# Setting the mean nearest-neighbour distance of GeSn (I-4m2) through control of pressure

The aim is to find the pressure that brings the mean nearest-neighbour distance of GeSn (I-4m2) to 2.81 Å within 0.01 Å, using PBEsol+SOC calculations performed in VASP. The available runs are restricted to the settings 0, 2, 4 and 6 GPa.

The search starts at 0 GPa, where the result is 2.83 Å. It is known that pressure usually brings the atoms closer together. With the present value too high, the appropriate next setting is 4 GPa, and it gives 2.79 Å. From the last two runs, a linear estimate puts the target at approximately 2.0 GPa. The next run is therefore at 2 GPa, the nearest setting available, and gives 2.81 Å. The result agrees with the target of 2.81 Å within the tolerance, so no further run is needed.

For reference, the complete sequence of runs is tabulated below.

\begin{tabular}{lr}
\hline
pressure (GPa) & mean nearest-neighbour distance (Å) \\
\hline
0 & 2.83 \\
4 & 2.79 \\
2 & 2.81 \\
\hline
\end{tabular}